### Finding the pressure at which Li4ZnCd3As4 (P-43m) reaches a target lattice parameter a

We want a lattice parameter a of 6.249 Å for Li4ZnCd3As4 (P-43m), within 0.010 Å. The setting to change is the pressure. All runs are PBE calculations in VASP. The choice is limited to 0, 2, 4 and 6 GPa. A run at a setting in between is not possible.

Our first calculation is at 6 GPa. It yields 6.044 Å. With the value too low, and knowing that pressure usually shortens the lattice parameters, we choose 2 GPa. This run gives 6.169 Å.

Fit a straight line to the last two points. It predicts the target at about -0.6 GPa. So we try 0 GPa, which gives 6.248 Å. This is close enough to 6.249 Å. The search ends after three runs.